**Matching a wanted band gap within crystals that contain phosphorus**

Which of these 9 crystals that contain phosphorus has a band gap of 0.312 eV, within 0.050 eV? We calculate the band gap one candidate at a time with WC in Elk 10.4.9. For the geometry, we relied on structures relaxed earlier with PBE.

For guidance we have the mean atomic mass of all candidates, as follows:

| candidate | structure | mean atomic mass (u) |
|---|---|---|
| Al2AsP | P3m1 | 40.0 |
| GaIn2Sb2P | P3m1 | 95.6 |
| Al4As3P | P-43m | 45.5 |
| InP | R-3m | 72.9 |
| Ga2PN | P3m1 | 46.1 |
| NbP | rock salt | 61.9 |
| ZnSnP2 | I-42d | 61.5 |
| In2AsP | P3m1 | 83.9 |
| Ga2AsP | P3m1 | 61.3 |

Previous calculations on crystals that contain phosphorus show a pattern: where the mean atomic mass is higher, the band gap is mostly smaller. This steers our choice.

1. Starting with Ga2AsP, we get a band gap of 0.599 eV.
2. Too high. Going to a higher mean atomic mass, we tried NbP (61.9 u) and got 0.000 eV.
3. Too low. Going to a lower mean atomic mass, we tried ZnSnP2 (61.5 u) and got 0.572 eV.

We are stopping the search at this point. Based on what we have computed and on the rule we followed, the wanted mean atomic mass lies somewhere between 61.5 u and 61.9 u. None of the candidates still untried sits in that interval. For the record, ZnSnP2's value of 0.572 eV was the closest we got.